At which biaxial strain in the (001) plane does the volume per atom of Cu3SbSe4 (I-42m) reach 22.233 Å³, within 0.020 Å³? This is answered here by calculations with PET-OMAD-S in UPET 0.3.1. For reference, the available settings are 0, +1, +2 and +3 %, and no others.

The first run, at 0 %, gives 22.117 Å³. The value so far is too low. Since stretching a crystal usually gives it more volume, the next run moves to +2 %, which gives 22.326 Å³.

From the last two runs, a linear estimate gives roughly +1.1 %. The next run is at +1 %, the nearest available setting, with a result of 22.228 Å³. This falls within the tolerance, so the search is complete.

The following table gathers these runs in the sequence in which they were performed.

```
strain (%)	volume per atom (Å³)
0	22.117
2	22.326
1	22.228
```